Pressure needed to reach a target lattice parameter c in Ti3Cu5IrW (Amm2)

Using PBEsol in Quantum ESPRESSO 7.5, we determine at which pressure the lattice parameter c of Ti3Cu5IrW (Amm2) comes to 13.950 Å, within 0.005 Å. Calculations are available only at the following settings: 0, 2, 4, 6 and 8 GPa.

Run one is made at 8 GPa. It gives 13.935 Å. The value so far is too low. Since pressure usually shortens the lattice parameters, the next setting to try is 4 GPa, which gives 13.984 Å. Drawing a straight line through the last two points gives about 6.8 GPa for the target. The nearest setting we can use is 6 GPa. It gives 13.959 Å. For this case no setting is good enough. The target of 13.950 Å lies between the results for 6 GPa and 8 GPa, neighbours in the list of settings, and both miss it by more than the tolerance. 6 GPa comes closest, at 13.959 Å, and a straight line through the two results meets the target at about 6.8 GPa.